# Screening crystals of space group P-3m1 for a prescribed minimum direct gap

Which of the 11 crystals of space group P-3m1 has a minimum direct gap of 6.0 eV? A result within 0.1 eV is accepted, and the minimum direct gap is obtained for each candidate separately from GLLB-SC calculations in GPAW 26.7.0. Before the values were computed, the structures were relaxed with PBE+D3(BJ).

The search is guided by the mean atomic mass, which is known for each candidate and given in the table below.

| candidate | mean atomic mass (u) |
|---|---|
| Zr3HfSe8 | 90.33 |
| ZrHfS4 | 66.33 |
| MoTeSe | 100.84 |
| SnSeS | 76.58 |
| Mo2SeS3 | 61.18 |
| PtSn2S6 | 69.43 |
| SiSn3Se8 | 84.67 |
| In2S3 | 65.16 |
| HC | 6.51 |
| Sn2Se3S | 84.40 |
| ZnCd2Br6 | 85.51 |

For crystals of space group P-3m1, earlier results indicate that the minimum direct gap is mostly smaller where the mean atomic mass is higher. This trend is used in choosing the next candidate.

MoTeSe is calculated first. The result is 1.4 eV.

The value lies below the target. A candidate with a lower mean atomic mass is therefore needed, and HC, with 6.51 u, is calculated, giving 6.0 eV.

This crystal is therefore the one sought, and the search is ended.